Our aim is a lattice parameter c of 11.4333 Å for InGeSbTe4 (I-4m2), within 0.0300 Å, by choosing the pressure. We find the right setting through r2SCAN calculations done with the unnamed code. Keep in mind that runs are possible at 0, 2, 4, 6 and 8 GPa and at no other settings.

We start with 0 GPa and obtain 11.9015 Å. We know that pressure usually shortens the lattice parameters. With the current value too high, this points to 2 GPa as the next setting, and the run there gives 11.7188 Å. If we draw a straight line through the last two results, it meets the target near 5.1 GPa. We therefore run at 6 GPa, the closest available setting, and obtain 11.4457 Å. Since this falls within the tolerance, the search ends after three runs.